Finding the right estimated Vickers hardness among crystals that contain antimony

Among 14 crystals that contain antimony, one was sought with an estimated Vickers hardness of 4.6 GPa, within 0.1 GPa. The MACE-MPA-0 calculations, run in MACE 0.3.16, took one candidate at a time. Below are the candidates together with their bulk modulus, as found in earlier calculations.

```
candidate      structure  bulk modulus (GPa)
Al2Ga2Sb3P         P-4m2               58.18
InBSb2               R3m               38.96
GaIn3Sb4            Amm2               42.82
In6Sb2As2PN           P1               54.64
AlIn3Sb2As2         Cmm2               48.18
B3SbAsP             P3m1              144.92
Al2In4B2SbAs7       Amm2               60.32
Al8Sb3As3P2         P3m1               71.47
AlGa3In2Sb6         P31m               46.78
AlGa4Sb2As3           Cm               54.79
In6Sb5As              Cm               41.72
GaB3Sb4            P-43m               88.43
Ga6SbAs2P3            Pm               67.90
GaIn3Sb4           P-43m               42.99
```

Previous calculations on crystals that contain antimony had shown a tendency for the estimated Vickers hardness to be higher when the bulk modulus was higher. That tendency guided which candidate came next.

AlGa4Sb2As3 was calculated first. Its estimated Vickers hardness came to 4.3 GPa. The result fell short, so a crystal with a higher bulk modulus came next. Al2Ga2Sb3P, at 58.18 GPa, gave 4.3 GPa. Since the value was below the target, Al2In4B2SbAs7 was tried next, with a higher bulk modulus of 60.32 GPa. The result was 3.4 GPa. With Al2In4B2SbAs7, the result drifted away from the target, showing that the bulk modulus was not the whole story. The search carried on. Since the value was below the target, Al8Sb3As3P2 was tried next, with a higher bulk modulus of 71.47 GPa. The result was 4.7 GPa. The match was close enough to 4.6 GPa, and the search among the crystals ended with this one.